# Data on TaVSiC (R3m): mean nearest-neighbour distance versus pressure

At which pressure does the mean nearest-neighbour distance of TaVSiC (R3m) come to 2.175 Å, within 0.002 Å? The question was answered with PET-OMat-S calculations carried out in UPET. Runs are available at 0, 5, 10 and 15 GPa and at no other settings, which means the setting in question can only be one of these.

The first run, at 0 GPa, gives 2.222 Å.

It is known that pressure usually brings the atoms closer together. With the current value too high, this pointed the search toward 5 GPa, and the run there gave 2.204 Å.

From a straight line through the last two runs, the target should be reached at about 13.1 GPa. The next run is therefore made at 15 GPa, the nearest setting available, and gives 2.175 Å.

This lies within the tolerance, so the search ends here after three runs.